### Worked example: the strain along [010] under uniaxial stress at which LaCo5 (Cccm) reaches a given volume per atom

We wish to know the strain along [010] under uniaxial stress at which the volume per atom of LaCo5 (Cccm) comes to 13.151 Å³, give or take 0.006 Å³. Calculations with LDA, carried out in VASP, will settle the question. The calculations can be carried out only at the following settings: -3.6, -2.4, -1.2 and 0 %.

The first run, at 0 %, gives 13.184 Å³.

As the current value is too high and stretching a crystal usually gives it more volume, the search moves to −2.4 %. This gives 13.110 Å³.

A linear estimate from the last two runs puts the target at roughly −1.1 %. The nearest setting we can use is −1.2 %, and there the result is 13.149 Å³.

This meets the target of 13.151 Å³ within the tolerance, and the search ends after three runs.

The runs described above are listed in the table below, in the order in which they were carried out.

| strain (%) | volume per atom (Å³) |
|---|---|
| 0 | 13.184 |
| −2.4 | 13.110 |
| −1.2 | 13.149 |